Using PET-MAD-S 1.6 in UPET 0.3.1, the mean nearest-neighbour distance is calculated candidate by candidate until one of the 12 crystals of space group P-6m2 comes within 0.030 Å of 2.692 Å. Below, each candidate is shown with its mean atomic mass, which is available in advance.

<table>
<tr><th>candidate</th><th>mean atomic mass (u)</th></tr>
<tr><td>CuPd2Sn</td><td>98.77</td></tr>
<tr><td>Ca2Y2As2C</td><td>59.97</td></tr>
<tr><td>NbVPC</td><td>46.71</td></tr>
<tr><td>LaZn3As2P</td><td>73.70</td></tr>
<tr><td>Hf7Nb2</td><td>159.47</td></tr>
<tr><td>Al2AsP</td><td>39.96</td></tr>
<tr><td>TiNbCN</td><td>41.70</td></tr>
<tr><td>In7Bi</td><td>126.59</td></tr>
<tr><td>WMo3N4</td><td>65.96</td></tr>
<tr><td>Na2GaBC2</td><td>25.09</td></tr>
<tr><td>MgCdSe2</td><td>73.66</td></tr>
<tr><td>Na6TeC</td><td>34.69</td></tr>
</table>

Guided by earlier results for crystals of space group P-6m2, the search assumes that a higher mean atomic mass mostly means a larger mean nearest-neighbour distance.

Starting with Hf7Nb2, the calculation gives 2.898 Å.

The result exceeds the target. Moving to a lower mean atomic mass, the next candidate is In7Bi (126.59 u), which gives 3.339 Å.

The result for In7Bi moved away from the target, against the rule of thumb, so mean atomic mass is not all that counts. The search goes on. With the result too high, Ca2Y2As2C follows, having a lower mean atomic mass of 59.97 u. It gives 2.685 Å.

The search ends here, since this crystal meets the target of 2.692 Å.